At which biaxial strain in the (0001) plane does the in-plane stress of Ga3InSe3S (P3m1) come to 1.240 GPa, to within 0.300 GPa? Calculations with SevenNet-l3i5+D3(BJ) in SevenNet are used to find out. Calculations are available only at the following settings: -2.4, -1.2, +1.2 and +2.4 %.

Run 1 at -1.2 % gives -1.333 GPa.

Given that the present value is too low and that more stretching needs more tensile stress, the appropriate next setting is +1.2 %. It gives 1.183 GPa.

This is within the tolerance, and the search ends.